Task: find the biaxial strain in the (001) plane that gives CsBrF (I4/mmm) a band gap of 2.547 eV, within 0.006 eV. The answer comes from PBEsol calculations done in GPAW 26.7.0. A run can be set up at -1.5, -0.75, 0, +0.75 and +1.5 %, but not at any other setting.

The first setting is 0 %, and it gives 2.579 eV. The value is too high. With only one run the direction is unknown, so the next run is at +1.5 %. It gives 2.639 eV. A straight line through the last two runs reaches the target at about -0.80 %. The nearest available setting is -0.75 %, which gives 2.546 eV. That meets the target within the tolerance, so the search finishes with three runs.